For Si (P6_3/mmc), we search for the biaxial strain in the (0001) plane that yields a minimum direct gap of 0.700 eV within 0.030 eV, running PBE calculations in ABINIT 10.8.3. Only the settings 0, +1, +2 and +3 % enter the calculations, so the answer must come from among them.

At +2 %, the first calculation yields 0.632 eV.

The first value is too low, but the way up is not yet clear. A run at 0 % gives 0.978 eV.

The target lies between the results at 0 % and +2 %, so the next run is at +1 %, between them. It gives 0.805 eV.

The search ends without a match. Settings +1 % and +2 % bracket the target of 0.700 eV, yet both miss it by more than the tolerance. The nearer result belongs to +2 %, at 0.632 eV, and a straight line through the two results crosses the target at about +1.6 %.

The following table collects each run in turn, from first to last.

```
strain (%)  minimum direct gap (eV)
2                             0.632
0                             0.978
1                             0.805
```